### Finding the pressure that gives Sn3PbTe4 (Pm-3m) a chosen density

Using UPET 0.3.1 with PET-OMat-S, we search for the pressure giving Sn3PbTe4 (Pm-3m) a density of 7.4 g/cm³, within 0.1 g/cm³. Runs can only be done at 0, 1.5, 3 and 6 GPa.

We start at 0 GPa and obtain 6.6 g/cm³.

The value so far is too low. Since pressure raises the density, the next run uses 1.5 GPa, which gives 6.9 g/cm³.

From a straight line through the two latest results, the target should lie near 4.0 GPa. The closest setting, 3 GPa, gives 7.1 g/cm³.

Next, a linear estimate: about 5.3 GPa. The nearest available setting is 6 GPa, and it gives 7.5 g/cm³.

Since this falls within the tolerance, no further run is needed.